# Searching point defects in crystals that contain nitrogen for a given change in volume per atom

This search runs through 14 point defects in crystals that contain nitrogen one by one. It stops at a change in volume per atom of −2.52 %, within 0.09 %. All calculations use MACE-MPA-0 in MACE 0.3.16.

The table lists the distance to the site's neighbours for each candidate. The values come from earlier calculations.

| candidate | crystal structure | defect | mean distance to neighbours (Å) |
|---|---|---|---|
| Ta2CN | Pmma | H-doped, cell of 32 atoms | 2.2731 |
| Cd2Co3Cu3N2 | P-4m2 | 8.33% Mn | 1.9056 |
| Al5GaN6 | P3m1 | Mg-doped, cell of 48 atoms | 2.0302 |
| CdGeN2 | P3m1 | 25% Al, +1% biaxial strain in the (0001) plane | 1.8241 |
| NbMoCN | P3m1 | Hf-doped, cell of 36 atoms | 2.2607 |
| AlB2N3 | I-4m2 | Ge-doped, cell of 30 atoms | 1.8413 |
| ScAlInN3 | P3m1 | Zn-doped, cell of 24 atoms | 2.2314 |
| ZrHfN2 | P4/nmm | 25% Sn | 2.8159 |
| Hf2SN2 | P6_3/mmc | O-doped, cell of 30 atoms | 2.1926 |
| AlN | wurtzite | Ge-doped, cell of 48 atoms | 1.9017 |
| CdSiN2 | R3m | O-doped, cell of 28 atoms | 1.6162 |
| Ti2N2O | Cc | 25% C | 2.0860 |
| Si3N4 | P6_3/m | 8.33% B | 1.6116 |
| AlGa7N8 | P3m1 | 4.17% C | 1.9585 |

For point defects in crystals that contain nitrogen, distance to the site's neighbours and change in volume per atom tend to rise together. Earlier results show a larger distance to the site's neighbours mostly paired with a larger change in volume per atom. This steers the choice.

Ge-doped AlB2N3 is calculated first. It gives 0.58 %.

The result exceeds the target. So the search moves to a smaller distance to the site's neighbours, picking Si3N4 with 8.33% B (1.6116 Å). The result is −2.54 %.

This is the crystal that was looked for. The search took two runs.